This workflow looks for the biaxial strain in the (111) plane that brings the strain normal to the plane of CaO (rock salt) to −1.647 %, allowing a deviation of 0.200 %, and answers the question with rigid-ion Morse calculations in LAMMPS. No runs can be made between the listed settings, which are -1.6, -0.8, +0.8 and +1.6 %.

The initial run is made at −0.8 % and returns 0.788 %. The value obtained so far is too high. Because a crystal that is stretched in a plane usually gets thinner across it, the search moves to +1.6 %, which gives −1.606 %. The result is within the tolerance, so the workflow accepts it and stops the search.